Target bulk modulus in crystals of four elements

Task: find which of 12 crystals of four elements has a bulk modulus of 158.62 GPa, within 8.00 GPa. Bulk modulus calculated one candidate at a time with SevenNet-0 in SevenNet 0.13.0. From earlier calculations, mean nearest-neighbour distance is already available for each candidate:

```
candidate   structure  mean nearest-neighbour distance (Å)
AlGa3In2N6       P3m1                                1.989
ZrNbSi2O8       I-4m2                                1.728
LiTa2AgO6        Cmmm                                2.097
Hf2NiPtGe2        R3m                                2.538
HfV3CN3          P4mm                                2.015
CaMgAsBr         Pmm2                                2.685
MgZnCd3O5          Cm                                2.067
Zr4HfC2N3      I4/mmm                                2.314
Ni7PtSiGe7         Cm                                2.375
Fe2RuBiO6          R3                                2.058
MgZnSn2As4       Aem2                                2.542
PdRu3SiGe3         Pm                                2.458
```

The choice of candidates relies on earlier results for crystals of four elements, in which a larger mean nearest-neighbour distance has mostly come with a lower bulk modulus. Began with PdRu3SiGe3, which gives 135.40 GPa. To bring the result up, Ni7PtSiGe7 is calculated next, with a smaller mean nearest-neighbour distance of 2.375 Å. It gives 138.22 GPa. Estimate by straight line: mean nearest-neighbour distance ≈ 1.775 Å. Next ZrNbSi2O8 (1.728 Å): 187.91 GPa. Linear estimate puts the mean nearest-neighbour distance at about 2.109 Å, so LiTa2AgO6 (2.097 Å) is next. It gives 153.56 GPa. This is the crystal sought. Search closed.